For Mo4Se3S5 (Pm) I look for the share of Se replaced by Te at which the lattice parameter c comes to 13.0647 Å, within 0.0300 Å, using PET-MAD-S 1.6+D3(BJ) calculations in UPET 0.3.1. The runs I have available cover 0, 33.3, 66.7 and 100 % and nothing in between.

The first run, at 33.3 %, gives 12.8506 Å. That is too low, and a single run does not tell me which way to go, so I try 0 % next. This gives 12.6589 Å. The linear estimate from the last two runs is about 70 %. The nearest setting I can use is 66.7 %, and there I obtain 13.0590 Å. That meets the target 13.0647 Å within the tolerance, and I stop.